For Ni3Pd (Fm-3m), the pressure giving a maximum zone-centre phonon frequency without LO shift of 221.61 cm⁻¹ within 1.00 cm⁻¹ is searched for, using MACE-MPA-0 as implemented in MACE 0.3.16. The settings considered here are restricted to 0, 2, 4 and 8 GPa.

Starting at 8 GPa, the calculation gives 244.02 cm⁻¹.

The first calculation used the setting at one end of the range and gave a value above the target. The search was accordingly restricted to the remaining side, where 2 GPa yielded 227.70 cm⁻¹.

From a straight line through the two most recent results, the target is expected at about −0.2 GPa. The run is made at 0 GPa, the nearest available setting, and gives 221.73 cm⁻¹.

The target is thus reached within the tolerance, and the search was completed after three runs.